At what biaxial strain in the (100) plane does the volume per atom of ZrPbSeO2 (P4mm) come to 19.976 Å³, within a tolerance of 0.050 Å³? Calculations with PBE in CP2K are used to find out. For this question the available runs cover -2, -1, 0, +1 and +2 % only.

The opening run is made at 0 % and comes out at 20.215 Å³.

So far the result is too high. It is known that stretching a crystal usually gives it more volume, so −2 % is the natural next step, and it gives 19.728 Å³.

Taking a straight line through the previous two runs, the target falls at about −1.0 %, and the closest setting that can be used, −1 %, produces 19.972 Å³.

This meets the target of 19.976 Å³ within the tolerance, and the search is complete.